**Determination of the biaxial strain in the (0001) plane at which TiPdGe (P-62m) attains a target mean nearest-neighbour distance**

It was to be determined at which biaxial strain in the (0001) plane the mean nearest-neighbour distance of TiPdGe (P-62m) comes to 2.5059 Å within 0.0020 Å. Calculations were performed with Quantum ESPRESSO at the PBEsol level. Only the settings -3, -2, -1 and 0 % can be used for the runs.

The starting point was 0 %, for which 2.5499 Å was found. So far the result is too high. It is known that stretching a crystal usually moves its atoms apart. Accordingly, -1 % is chosen as the next setting, and 2.5366 Å is obtained. The last two results, joined by a straight line, place the target at about -3.3 %. At -3 %, the nearest setting available, 2.5057 Å was obtained. The target of 2.5059 Å is thus met within the tolerance, and the search is ended after three runs.